For Ti3VC2N2 (R-3m), the uniaxial stress should come to -3.951 GPa, within 0.700 GPa, and the task is to find the strain along [0001] under uniaxial stress that does this. Calculations are made with PBE in VASP. The calculations can be set up at -1.6, -0.8, +0.8 and +1.6 %, and at no other settings.

The run at -1.6 % comes out at -7.068 GPa.

So far the result is too low. It is known that more stretching needs more tensile stress. That points to +0.8 % as the next setting, and it gives 3.509 GPa.

A linear estimate from the last two points puts the target near -0.89 %. I run at -0.8 %, the closest setting, and get -3.523 GPa.

That is close enough to the target of -3.951 GPa, and the search stops after three runs.